## Finding a target transverse speed of sound within crystals of three elements

Task: among 13 crystals of three elements, find one with a transverse speed of sound of 3.0 km/s, within 0.1 km/s. The transverse speed of sound is calculated one candidate at a time with MACE-MPA-0 in MACE. The volume per atom of every candidate is known from earlier calculations and listed below.

```
candidate	volume per atom (Å³)
VMn2Si (Heusler)	11.476
TiMoN2 (R-3m)	9.907
Hg7Se5S2 (R3m)	29.919
TaCo6W (P-6m2)	11.919
CoPdSn4 (P4/mmm)	21.784
Zr2PC (P4/mmm)	15.865
Al2AsP (P-4m2)	21.942
Fe2SbSe (P-6m2)	16.427
MgCuP (Pnma)	15.058
YCoIr4 (Cmmm)	16.743
La2Ga8Co (P4/mmm)	20.167
Ti3PtSi4 (Pm)	14.625
La4AsN3 (Pm-3m)	21.536
```

Earlier results for crystals of three elements show that a larger volume per atom mostly goes with a lower transverse speed of sound. This guides the choice.

YCoIr4 comes first, with a transverse speed of sound of 2.3 km/s. Too low. A crystal with a smaller volume per atom comes next: TaCo6W, at 11.919 Å³. It gives 3.0 km/s. This is the crystal that was looked for.